The aim was to identify, among 10 crystals that contain selenium, a crystal whose minimum direct gap is 0.66 eV to within 0.05 eV, with each candidate calculated in turn by PBE in CP2K. Prior to these calculations, all structures were relaxed with PBEsol.

The following table lists the mean atomic mass, already known, for each of the candidates.

<table>
<tr><th>candidate</th><th>structure</th><th>mean atomic mass (u)</th></tr>
<tr><td>Al3InCd2Se8</td><td>C2</td><td>75.17</td></tr>
<tr><td>MgZn4Te2Se3</td><td>R3m</td><td>77.79</td></tr>
<tr><td>ZrHf3Se8</td><td>Amm2</td><td>104.87</td></tr>
<tr><td>Cd2TeSe</td><td>P2</td><td>107.85</td></tr>
<tr><td>MgZnSe2</td><td>P3m1</td><td>61.91</td></tr>
<tr><td>Zn6Te5Se</td><td>P3m1</td><td>92.44</td></tr>
<tr><td>Cd2TeSe</td><td>P3m1</td><td>107.85</td></tr>
<tr><td>SrWSe4</td><td>I4_1/a</td><td>97.89</td></tr>
<tr><td>LiIn2CuSe4</td><td>I-4</td><td>77.00</td></tr>
<tr><td>Zn5Te3Se2</td><td>R3m</td><td>86.76</td></tr>
</table>

The choice among the candidates is guided by earlier results for crystals that contain selenium, in which a higher mean atomic mass mostly came with a smaller minimum direct gap. The first candidate is Al3InCd2Se8, with a calculated minimum direct gap of 1.75 eV. With the result above the target, we turned to Cd2TeSe (P2), whose mean atomic mass of 107.85 u is higher, and found 0.32 eV. A linear estimate from the last two results places the target near a mean atomic mass of 100.08 u. The closest remaining candidate is SrWSe4, with 97.89 u. It gives 0.68 eV. This crystal is therefore the one that was looked for, and the search ends after three runs.